Which of the crystals of space group I4/mmm has the wanted density

From 11 crystals of space group I4/mmm, find one with a density of 6.22 g/cm³, to within 0.20 g/cm³. Candidates are calculated singly with PBEsol in the unnamed code.

Known in advance is the mean atomic mass of every candidate:

\begin{tabular}{lr}
\hline
candidate & mean atomic mass (u) \\
\hline
S & 32 \\
BaMn2As2 & 79 \\
CaFe2As2 & 60 \\
TiB3 & 20 \\
Na & 23 \\
Sr3Ru2O7 & 48 \\
HfH2 & 60 \\
Al3V & 33 \\
SrCo2Ge2 & 70 \\
HCl & 18 \\
Sr4P2O & 61 \\
\hline
\end{tabular}

Earlier results for crystals of space group I4/mmm show that those with a higher mean atomic mass mostly have a higher density. This guides the choice of the next candidate. Starting with Al3V, the result is 3.80 g/cm³. Below the target: a higher mean atomic mass is needed, and Sr3Ru2O7, at 48 u, gives 6.28 g/cm³. Since this result meets the target within the tolerance, this crystal is the answer.